Searching crystals of two elements for a target minimum optical phonon frequency

We searched 11 crystals of two elements for a minimum optical phonon frequency of 96 cm⁻¹ within 4 cm⁻¹, calculating one candidate at a time with r2SCAN in the unnamed code.

The bulk modulus of each candidate is known from earlier calculations and listed below.

```
candidate	bulk modulus (GPa)
PtSe (P4_2/mmc)	118
Y2S3 (P-3m1)	72
Al3W2 (I4/mmm)	167
Nb3Ir (Pm-3n)	233
MoSn2 (P6_222)	136
Y2O3 (R-3c)	148
RuSi (P2_13)	222
Mg3Bi2 (P-3m1)	41
NbMo (P2_1/m)	222
La2O3 (P-3m1)	122
Sc2O3 (R-3c)	190
```

For crystals of two elements, earlier results mostly pair a higher bulk modulus with a higher minimum optical phonon frequency, and this guides the search.

First up is NbMo: 181 cm⁻¹.

Since the value is too high, we pick PtSe with its lower bulk modulus (118 GPa) and obtain 93 cm⁻¹.

At 93 cm⁻¹, PtSe satisfies the target of 96 cm⁻¹ after two runs.